The task is to find the biaxial strain in the (11-20) plane at which the minimum optical phonon frequency of AlSb (wurtzite) reaches 41 cm⁻¹, within 1 cm⁻¹. This is answered by calculations with PBE in VASP 6.6.1. Only the settings -2.4, -1.2, 0, +1.2 and +2.4 % are available for the runs.

The search begins at 0 %, where the result is 48 cm⁻¹.

The value is too high, and with only one run the direction is undetermined. The second run, at -2.4 %, gives 41 cm⁻¹.

The result agrees with the target of 41 cm⁻¹ within the tolerance, so the search is complete after two runs.